Screening cadmium-doped crystals for a target substitution energy

The task is to find, among 12 cadmium-doped crystals, one whose substitution energy is 4.137 eV within 0.080 eV. Calculations use r2SCAN in the unnamed code, one crystal at a time.

Candidates and their distance to the site's neighbours, known from earlier calculations:

```
candidate,crystal structure,defect,mean distance to neighbours (Å)
In3Pd2,P-3m1,"Cd-doped, cell of 30 atoms",2.7883
MgSe,zinc blende,"Cd-doped, cell of 54 atoms",2.6491
ScGaInSb3,I4mm,"Cd-doped, cell of 30 atoms",3.0096
GaAgSe2,I-42d,"Cd-doped, cell of 40 atoms",2.6221
Cu3PSe4,Pmn2_1,"Cd-doped, cell of 32 atoms",2.6560
TiAg,P4/nmm,"Cd-doped, cell of 32 atoms",2.9402
AlGa5N6,P3m1,"Cd-doped, cell of 48 atoms",2.1476
AlPt3,Cu3Au type,"Cd-doped, cell of 32 atoms",2.8179
BaIn9Ir2,P6/mmm,"Cd-doped, cell of 24 atoms",3.1546
Ca3InO,Pm-3m,"Cd-doped, cell of 35 atoms",2.8367
Ti2Al2NiCu2Ir,P-4m2,"Cd-doped, cell of 32 atoms",2.6721
PbTe,rock salt,"Cd-doped, cell of 32 atoms",3.1431
```

Earlier results for cadmium-doped crystals show that those with a larger distance to the site's neighbours mostly have a lower substitution energy. This guides the choice here.

The first candidate is Cd-doped Cu3PSe4. Its substitution energy comes out at 0.135 eV.

That is too low, so a crystal with a smaller distance to the site's neighbours is next: Cd-doped AlGa5N6, at 2.1476 Å. It gives 4.106 eV.

With this result the search is complete: this crystal meets 4.137 eV.